I sought the biaxial strain in the (001) plane at which the density of states near the Fermi level of TiCoF6 (Fm-3m) reaches 0.757 states/eV per atom within 0.008 states/eV per atom, using PBEsol calculations in the unnamed code. Calculations can be carried out only at the following settings: -4.5, -3, -1.5 and 0 %.

My first run used −3 % and gave a value of 0.734 states/eV per atom. With the result below the target and no direction yet known, I tried −1.5 % next, which gave 0.774 states/eV per atom. For the adjacent settings −3 % and −1.5 %, the results enclose 0.757 states/eV per atom but remain outside the tolerance. I found the closest agreement for −1.5 %, with 0.774 states/eV per atom. Linear interpolation between −3 % and −1.5 % suggests that the target corresponds to about −2.1 %.